## Tuning the band gap of MoTe2 (P6_3/mmc) by biaxial strain in the (11-20) plane

The aim here is a band gap of 0.772 eV for MoTe2 (P6_3/mmc), accurate to 0.004 eV, and the setting to vary is the biaxial strain in the (11-20) plane. All runs use LDA in FLEUR. The geometry of each crystal comes from an earlier relaxation with r2SCAN+rVV10. We should keep in mind that runs can only be made at the following settings: -0.75, 0, +0.75 and +1.5 %.

The first calculation is done at −0.75 %. It gives 0.706 eV.
The first run used a setting at one end of the available range, and its value came out too low. Only settings on one side remain, so the next run uses 0 %. It gives 0.741 eV.
A linear estimate from the last two runs puts the target at roughly +0.66 %. The nearest setting is +0.75 %, which gives 0.764 eV.
Since the change went the right way but not far enough, the next run is at +1.5 %. It gives 0.786 eV.
So the search stops short. The results for +0.75 % and +1.5 %, which are adjacent settings, bracket the target of 0.772 eV, but neither is close enough. Of the two, +0.75 % comes nearer, at 0.764 eV. Drawing a straight line between them, the target would be reached at about +1.02 %.